We want to know the strain along [11-20] under uniaxial stress for which the band gap of MgSn2Pb3Se6 (P3m1) comes to 0.325 eV within 0.003 eV. Calculations with HSE06, carried out in VASP, will tell us. The crystal structures used here had been relaxed beforehand with r2SCAN. For this task, the runs have been set up at -1, 0, +1 and +2 % and at no other settings.

Our first run is at +2 %, and it comes out at 0.338 eV. Since the first run already sat at an end of the range and came out too high, the search can only move the other way. +1 % gives 0.335 eV. Since the last step helped but fell short, we take a further step to -1 %. The result is 0.235 eV.

Because the target falls between the results for -1 % and +1 %, we move to 0 %, between these two settings, and get 0.327 eV. This lies within the tolerance of the target, so the search ends here. Interpolated between the runs, the setting for exactly 0.325 eV comes out at around -0.02 %.